At which biaxial strain in the (001) plane does the volume per atom of K2SnPbO3 (C2) reach 21.5 Å³, to within 0.1 Å³? Calculations with PBEsol in VASP 6.6.1 can answer that. The search is confined to -1, 0, +1 and +2 %, as these are the only settings at which runs can be made.

The first run, at 0 %, gives 20.9 Å³. The result so far is too low, and physics points the way: stretching a crystal usually gives it more volume. Moving accordingly to +2 % gives 21.5 Å³. Close enough: the search is complete.